The task: find the biaxial strain in the (111) plane that gives CdSe (zinc blende) a volume per atom of 28.6 Å³, within 0.1 Å³. We use PBE+D4 in CP2K 2026.2. Only the settings -1.5, -0.75, 0, +0.75 and +1.5 % are available for a run, and the search stays within them.

The first run, at 0 %, gives 28.9 Å³.

The current result is too high. Since stretching a crystal usually gives it more volume, the next run moves to -0.75 %, which gives 28.6 Å³.

The search ends here, since the result matches 28.6 Å³ within the tolerance.